The task is to find the biaxial strain in the (001) plane at which Y4Al4SiGe3 (Amm2) has a mean nearest-neighbour distance of 2.802 Å. A deviation of 0.002 Å is allowed. Each run is a calculation with PET-MAD-S 1.6, done in UPET. A calculation is possible at 0, +1, +2 and +3 %, but at no other setting.

The first setting is +2 %. The value there is 2.791 Å. The value so far is too low. We know that stretching a crystal usually moves its atoms apart. So the next setting is +3 %, on the side this points to. It gives 2.803 Å. This value is close enough to the target of 2.802 Å. The search stops here.